### Target density within crystals that contain iridium

Target: a density of 8.839 g/cm³, within 0.300 g/cm³, among 13 crystals that contain iridium. Calculations run one candidate at a time, with PET-OMAD-S in UPET. Each candidate is listed with its mean atomic mass, which is already known.

| candidate | mean atomic mass (u) |
|---|---|
| Li2InIr (F-43m) | 80.23 |
| CaZrIr4 (F-43m) | 150.03 |
| IrMoGe2 (P2_1) | 108.36 |
| LaLuIr6B4 (P6/mmm) | 125.87 |
| IrSi (zinc blende) | 110.15 |
| Pd2RhIr (C2/m) | 126.99 |
| AuIrMo6 (Pm-3) | 120.61 |
| IrRu2 (C2/m) | 131.45 |
| TiCuIrW (P4mm) | 121.87 |
| NbIr6Mo (P-6m2) | 167.77 |
| IrSbSe (P2_13) | 130.98 |
| Al3Cu3Ir2 (P-6m2) | 82.00 |
| NbAlIr2 (P4/mmm) | 126.08 |

In crystals that contain iridium, mean atomic mass is a useful guide, since earlier results mostly pair a higher mean atomic mass with a higher density.

CaZrIr4 is calculated first and gives 14.783 g/cm³. Since the value is too high, IrMoGe2 is tried next for its lower mean atomic mass of 108.36 u. It gives 12.158 g/cm³. That is too high, so the next candidate should have a lower mean atomic mass: Al3Cu3Ir2, with 82.00 u, which gives 9.521 g/cm³. The value lies above the target. A lower mean atomic mass is called for, and Li2InIr, at 80.23 u, gives 8.802 g/cm³. The search ends here, with this crystal as the answer.